Task: find which of 14 crystals of space group P-6m2 has a maximum zone-centre phonon frequency without LO shift of 618 cm⁻¹ within 20 cm⁻¹, calculating the maximum zone-centre phonon frequency without LO shift with PBEsol in VASP for one candidate at a time.

Candidates with their known mean atomic mass:

```
candidate  mean atomic mass (u)
Pd3Si2                       75
TiWN2                        65
BaInPt                      149
Zn3Au                        98
Nb2WCN2                      68
Sc5InN6                      35
BaLiBi                      118
ZrWC2                        75
Pt2SbAs                     147
LuY2ScO6                     49
YZrHf2                      134
TaNb2CN2                     68
Sc3AlN4                      27
BaScSiH                      53
```

In earlier results for crystals of space group P-6m2, mean atomic masses and maximum zone-centre phonon frequencies without LO shift mostly move in opposite directions, a higher mean atomic mass going with a lower maximum zone-centre phonon frequency without LO shift. This guides the choice. Sc3AlN4 comes first and yields 740 cm⁻¹. To come down, the search turns to a higher mean atomic mass: BaScSiH (mean atomic mass 53 u) yields 755 cm⁻¹. BaScSiH moves away from the target, so mean atomic mass is not the only factor. Continuing. To come down, the search turns to a higher mean atomic mass: Pd3Si2 (mean atomic mass 75 u) yields 405 cm⁻¹. By a straight line through the last two results, the target lies at a mean atomic mass of about 62 u, so TiWN2 (65 u) is next: 627 cm⁻¹. This matches 618 cm⁻¹ within the tolerance, so this crystal is the one looked for.